**Identifying a crystal with a given band gap among crystals that contain indium**

Among 12 crystals that contain indium, the crystal with a band gap of 3.981 eV, within 0.100 eV, was searched for by calculating candidates individually with r2SCAN0 in VASP. Prior to these calculations, all structures were relaxed with r2SCAN. For each candidate the mean atomic mass is already available, and the values are listed below.

```json
[
  {"candidate": "Al3InO6", "structure": "R-3", "mean atomic mass (u)": 29.18},
  {"candidate": "GaIn5As2P4", "structure": "P1", "mean atomic mass (u)": 76.46},
  {"candidate": "Al2GaInSb4", "structure": "P-4m2", "mean atomic mass (u)": 90.69},
  {"candidate": "VInO4", "structure": "P2/c", "mean atomic mass (u)": 38.29},
  {"candidate": "In5Sb2As2P", "structure": "R3m", "mean atomic mass (u)": 99.84},
  {"candidate": "Al3In3PN5", "structure": "P3m1", "mean atomic mass (u)": 43.87},
  {"candidate": "GaIn4Sb5", "structure": "I-4", "mean atomic mass (u)": 113.78},
  {"candidate": "GaIn4N5", "structure": "I-4", "mean atomic mass (u)": 59.90},
  {"candidate": "Al3InAs4", "structure": "P-43m", "mean atomic mass (u)": 61.93},
  {"candidate": "Al2InSb3", "structure": "Cm", "mean atomic mass (u)": 89.01},
  {"candidate": "AlGaInAs3", "structure": "P3m1", "mean atomic mass (u)": 72.72},
  {"candidate": "In3AsP2", "structure": "Cc", "mean atomic mass (u)": 80.22}
]
```

The selection relied on a trend seen in earlier results for crystals that contain indium, in which a higher mean atomic mass usually accompanies a smaller band gap.

1. For the first candidate, GaIn4Sb5, the calculation gave 1.182 eV.
2. The result lies below the target. The next candidate, AlGaInAs3, has a lower mean atomic mass (72.72 u) and gave 1.924 eV.
3. To raise the value, a candidate with a lower mean atomic mass was selected. Al3In3PN5, with 43.87 u, gave 0.586 eV.
4. Al3In3PN5 did not follow the expected trend and moved the result away from the target. Since the mean atomic mass evidently does not account for everything, further candidates were calculated. With the result below the target, the search moved to Al3InO6, whose mean atomic mass is lower at 29.18 u, and obtained 6.816 eV.
5. Linear estimation from the two most recent results points to a mean atomic mass of about 35.86 u. Among the remaining crystals, VInO4, with 38.29 u, is closest and gave 4.035 eV.

As the value lies within the tolerance, this is the crystal sought, found after five runs.